# NaH (rock salt): pressure required for a target longitudinal speed of sound

At what pressure does the longitudinal speed of sound of NaH (rock salt) come to 6.988 km/s, within 0.080 km/s? This is settled by calculations with PBE in Quantum ESPRESSO 7.5. No settings other than 0, 3, 6 and 12 GPa were accessible to the calculations.

The search starts at 3 GPa, which gives 6.517 km/s. The value falls short of the target, and the way to go is not yet known. A run at 6 GPa gives 6.947 km/s. The result meets the target of 6.988 km/s within the tolerance, so the search stops here.